### Searching crystals that contain phosphorus for a target volume per atom

Among 16 crystals that contain phosphorus, which reaches a volume per atom of 24.787 Å³ to within 0.500 Å³? Calculations with VASP at the r2SCAN+rVV10 level, one crystal at a time, decide it. Known values of the mean atomic mass for the candidates:

<table>
<tr><th>candidate</th><th>structure</th><th>mean atomic mass (u)</th></tr>
<tr><td>AlGaPN</td><td>R3m</td><td>35.42</td></tr>
<tr><td>CoPS3</td><td>C2/m</td><td>37.22</td></tr>
<tr><td>GaPN2</td><td>P-62m</td><td>32.18</td></tr>
<tr><td>NbP</td><td>rock salt</td><td>61.94</td></tr>
<tr><td>GaBPN</td><td>P3m1</td><td>31.38</td></tr>
<tr><td>Al3B5P2N6</td><td>P3m1</td><td>17.56</td></tr>
<tr><td>VMoP2F2</td><td>P-6m2</td><td>41.14</td></tr>
<tr><td>Al2Ga2Sb3P</td><td>Cmm2</td><td>73.71</td></tr>
<tr><td>B3P2N</td><td>Cmcm</td><td>18.06</td></tr>
<tr><td>MgPSe3</td><td>R-3</td><td>58.44</td></tr>
<tr><td>NbFeP</td><td>half-Heusler</td><td>59.91</td></tr>
<tr><td>Ga3B5P2N6</td><td>P3m1</td><td>25.58</td></tr>
<tr><td>Ga2PN</td><td>Amm2</td><td>46.11</td></tr>
<tr><td>InBPN</td><td>Pmm2</td><td>42.65</td></tr>
<tr><td>Al2B4P3N3</td><td>Amm2</td><td>19.35</td></tr>
<tr><td>Ga2InSbP2</td><td>P3m1</td><td>73.00</td></tr>
</table>

Following earlier results for crystals that contain phosphorus, in which a higher mean atomic mass mostly came with a larger volume per atom, the choice is made accordingly. For VMoP2F2, the first candidate, the result is 13.989 Å³. Too low. Next is Al2Ga2Sb3P, with the higher mean atomic mass of 73.71 u, giving 26.529 Å³. A linear estimate from the last two results points to a mean atomic mass near 69.19 u, so we take Ga2InSbP2 (73.00 u), the nearest remaining, and get 24.536 Å³. That is within tolerance. This crystal is the one looked for, and the search ends.